Here we have 16 crystals that contain lead. We want one whose mean nearest-neighbour distance is 2.69 Å, give or take 0.04 Å. The runs use MACE-MPA-0 in MACE, one candidate at a time.

The mean atomic mass is already known for every candidate. The table lists it.

```
candidate            mean atomic mass (u)
CaTiSnPbO6 (F-43m)                     51
ZnPb2TeSe2 (Immm)                     128
SrHf2PbS6 (Amm2)                       84
Pb5Te2Se3 (C2/m)                      153
Nb3Pb (Pm-3n)                         121
SiPbB2O6 (R-3)                         35
SrZrRuPbO6 (I-4)                       58
SrZrOsPbO6 (I-4)                       67
SnPb4Te2Se3 (R3m)                     144
BaSr2PbO (P4/mmm)                     107
SnPb3Te4 (P4/mmm)                     156
CdPbSeS (P3m1)                        108
Ba2Sn3PbO9 (P4/mmm)                    65
FePb (P6/mmm)                         132
Ba2HfPbO6 (Fm-3m)                      76
CaHf2PbO6 (Pmm2)                       70
```

We choose the next candidate with a rule from earlier results. For crystals that contain lead, the mean nearest-neighbour distance is mostly larger when the mean atomic mass is higher.

We begin with SiPbB2O6 and obtain 1.55 Å. This is too low. So we pick a crystal with a higher mean atomic mass: ZnPb2TeSe2, with 128 u. It gives 2.92 Å. The straight line through the last two results reaches the target at a mean atomic mass of about 112 u, and CdPbSeS (108 u) is closest among those left. It gives 2.72 Å. So this is the crystal we were looking for.